The question is which of 13 crystals that contain tungsten has a basal-plane Drude plasma energy of 8.1 eV, within 0.3 eV. I calculate the basal-plane Drude plasma energy for one candidate at a time with PBEsol in Quantum ESPRESSO.

Earlier calculations give the following volume per atom for the candidates.

```
candidate         volume per atom (Å³)
TaCuW2 (P4mm)                    15.12
NbWMo (I4mm)                     16.06
WGe2 (I4/mmm)                    14.88
Ti2W3 (I4/mmm)                   15.80
VW2N3 (P-6m2)                     9.54
TiW2 (CdI2 type)                 15.61
AlWMoC (P3m1)                    12.92
TiWC (P3m1)                      12.29
Nb2W (I4/mmm)                    16.77
W3Mo2 (I4/mmm)                   15.51
HfWC (P3m1)                      13.79
HfWC2 (P-3m1)                    11.65
TaWMo (I4mm)                     16.08
```

In earlier results for crystals that contain tungsten, the ones with a larger volume per atom have mostly shown a higher basal-plane Drude plasma energy. This guides which candidate I try next.

1. I begin with TaWMo and obtain a basal-plane Drude plasma energy of 7.2 eV.
2. The value is below the target. I move to Nb2W, whose volume per atom is larger (16.77 Å³), and obtain 8.1 eV.

This is the crystal sought. The search is complete.